We searched for the biaxial strain in the plane normal to [001] that brought the energy above the undeformed crystal of ScAl3 (Cu3Au type) to 14 meV/atom, within 1 meV/atom, using PBEsol calculations in the unnamed code. Only the settings -3, -2.4, -1.8, -1.2 and -0.6 % were accessible to the calculations.

At -1.8 %, the first calculation gave 8 meV/atom.
Because the energy rises as the crystal is deformed further, a value that was too low pointed towards -3 %. The run at -3 % gave 22 meV/atom.
The results at -3 % and -1.8 % bracketed the target. A run at -2.4 %, in between, gave 14 meV/atom.
This met the requirement, and no further runs were made.